### Finding the pressure that gives AlS (P6_3/mmc) the minimum optical phonon frequency I want

Which pressure brings the minimum optical phonon frequency of AlS (P6_3/mmc) to 27 cm⁻¹, within 2 cm⁻¹, can be answered with optPBE-vdW calculations in VASP, and that is what was done here. We can run the calculation at 0, 1.5, 3 and 6 GPa and at no other setting.

The search begins at 6 GPa, which gives 53 cm⁻¹. The first run used the setting at the very end of the range, and its result was too high, so the search continued with the settings on the only side left, beginning with 1.5 GPa. It gave 31 cm⁻¹. Drawing a straight line through the two most recent points puts the target near 0.7 GPa, so the next run is at 0 GPa, the closest setting available, and it yields 19 cm⁻¹. The target of 27 cm⁻¹ lies between the results for 0 GPa and 1.5 GPa, which are neighbouring settings, but neither result is within the tolerance. The closest is 1.5 GPa at 31 cm⁻¹, and a straight line between the two results would reach the target at about 1.0 GPa.